Using PW91 in SIESTA, I searched 10 films that contain cobalt for a maximum atomic spin moment of 3.5 μB, within 0.1 μB, one calculation at a time. The structures themselves come from an earlier relaxation with PBEsol.

Before choosing, it helps to look at the density of states near the Fermi level of the candidates, which earlier calculations have already supplied. The table below gathers them.

\begin{tabular}{lrrr}
\hline
candidate & crystal structure & film & DOS within 0.2 eV of the Fermi level (states/eV per atom) \\
\hline
KMnCoAs2(100) & I-4m2 & 7.6 Å & 0.38 \\
FeCo2(0001) & – & 12 Å, Co at the surface & 1.19 \\
CoNiPt2(110) & Pmmm & 8.6 Å & 1.17 \\
TiGaCo2(110) & – & 8 Å, Ga at the surface & 0.81 \\
InFeCo2(110) & Heusler & 6.2 Å & 0.95 \\
CoNiPd(11-20) & – & 8 Å, Pd at the surface & 1.16 \\
MnCoNi2B2(110) & Fmm2 & 7.2 Å & 0.72 \\
CoIr2(0001) & CdI2 type & 6.4 Å & 1.57 \\
Fe3Co(110) & P4/mmm & 7.9 Å & 0.74 \\
FeCoNi2(110) & Pmmm & 4.0 Å & 1.01 \\
\hline
\end{tabular}

Earlier results offer a useful hint for films that contain cobalt. Those with a higher density of states near the Fermi level mostly have a smaller maximum atomic spin moment, so I chose with that in mind.

The first candidate is FeCo2(0001), and its maximum atomic spin moment comes out as 2.5 μB. That is too low, so next comes a crystal with a lower density of states near the Fermi level: TiGaCo2(110), with 0.81 states/eV per atom. It gives 0.5 μB. Against the rule of thumb, the result for TiGaCo2(110) drifted away from the target. The density of states near the Fermi level alone does not decide, and I went on. Since the value is too low, I chose KMnCoAs2(100), with a density of states near the Fermi level of 0.38 states/eV per atom, which is lower. The result is 3.4 μB. So this is the crystal the search was meant to find.